At what pressure does the lattice parameter a of YAgSeO (R3m) come to 3.7427 Å? A result within 0.0030 Å is accepted, and each run is made with PET-OMAD-S in UPET. Only a limited set of settings is available for the calculations, namely 0, 4, 8, 12 and 16 GPa.

The search is begun at 0 GPa, where 3.7910 Å is found.

The next setting is fixed by the observation that pressure usually shortens the lattice parameters. As the present value is too high, the run is made at 8 GPa. It gives 3.7548 Å.

From a linear estimate based on the last two results, the target should be reached near 10.7 GPa. The run is therefore made at 12 GPa, the closest setting available, and 3.7419 Å is obtained.

The result agrees with the target within the tolerance, so the search is stopped after three runs.